### Control of the minimum direct gap of ZrTi2Pb3O9 (Cmm2) by shear strain between [010] and [100]

This search seeks the shear strain between [010] and [100] at which the minimum direct gap of ZrTi2Pb3O9 (Cmm2) equals 3.13 eV within 0.01 eV, computed with r2SCAN+rVV10 in the unnamed plane-wave code. All crystal structures had been relaxed with PBE prior to these calculations. The accessible settings are restricted to 0, +2.25, +4.5 and +6.75 %.

Starting at 0 % gives 3.29 eV. The opening run at an extreme setting came out too high, which leaves settings on one side only. At +4.5 %, the value is 3.20 eV. A straight line through the last two runs reaches the target at about +8.0 %. The nearest available setting, +6.75 %, gives 3.13 eV. This meets the target of 3.13 eV within tolerance, ending the search after three runs.